Calculations with PBEsol in VASP 6.6.1 are performed on one candidate at a time to find which of 15 crystals that contain titanium has a maximum zone-centre phonon frequency without LO shift of 1078.8 cm⁻¹, within 30.0 cm⁻¹. Earlier calculations provide the mean nearest-neighbour distance for each candidate, as summarized below.

| candidate | structure | mean nearest-neighbour distance (Å) |
|---|---|---|
| TiSiO4 | P2 | 1.676 |
| TiSnPb2O6 | I4mm | 2.076 |
| TiB | Pnma | 2.070 |
| TiSiO4 | I-4 | 1.655 |
| TiWGe2 | Pmm2 | 2.647 |
| TiNbC2 | P-6m2 | 2.097 |
| TiWN | Pmn2_1 | 2.059 |
| MgTiIn2S6 | R3 | 2.455 |
| TiWAs2 | Imm2 | 2.537 |
| TiTa2Si2 | P4/mbm | 2.498 |
| Ti2TaC2N | P-3m1 | 2.150 |
| TiNi2Pt | Heusler | 2.543 |
| HfTiGe2O6 | P4/mmm | 2.093 |
| Ti3SiO8 | Cmmm | 1.858 |
| TiAlCoIr | P4mm | 2.537 |

The choice of candidates was guided by earlier results for crystals that contain titanium, according to which those with a larger mean nearest-neighbour distance mostly show a lower maximum zone-centre phonon frequency without LO shift.

Calculation of HfTiGe2O6 as the first candidate yields 824.5 cm⁻¹. This result is too low, so a crystal with a smaller mean nearest-neighbour distance is taken next: Ti3SiO8, with a mean nearest-neighbour distance of 1.858 Å. It gives 820.5 cm⁻¹. For Ti3SiO8, the result departs from the target rather than approaching it, which shows that the mean nearest-neighbour distance does not fully determine the outcome. The search proceeds. To raise the result, a crystal with a smaller mean nearest-neighbour distance is selected: TiSiO4 (I-4) (1.655 Å). Its calculation yields 1070.9 cm⁻¹. The target of 1078.8 cm⁻¹ is reached within the tolerance, and the search was completed after three runs with this crystal.